We're looking among 10 crystals that contain ruthenium for one with a transverse speed of sound of 2.910 km/s, give or take 0.030 km/s. Each candidate is calculated with PET-OMat-S in UPET 0.3.1, one after the other.

Here's the mean atomic mass of each candidate, known before we start.

| candidate | mean atomic mass (u) |
|---|---|
| Al4NiIr2Ru (Pmmm) | 82 |
| NiRu3Si8 (Cmmm) | 49 |
| TiPtRuSi2 (I-4m2) | 80 |
| TiNb4Ru5 (P4/mmm) | 92 |
| Co2RuSi6 (P-3m1) | 43 |
| PtRu4 (P-3m1) | 120 |
| TaCu2Ru (P4/mmm) | 102 |
| Ru3WGe4 (R3) | 97 |
| TiCuRu2 (P4/mmm) | 78 |
| RuW7 (P-4m2) | 173 |

The choice is guided by earlier results for crystals that contain ruthenium, in which a higher mean atomic mass mostly came with a lower transverse speed of sound.

1. For the first run we take Ru3WGe4 and get 2.541 km/s.
2. Since that's too low, we look for a lower mean atomic mass. For NiRu3Si8 the mean atomic mass is 49 u, and the result is 2.914 km/s.

That is within the tolerance, so this crystal is the one we were looking for, found after two runs.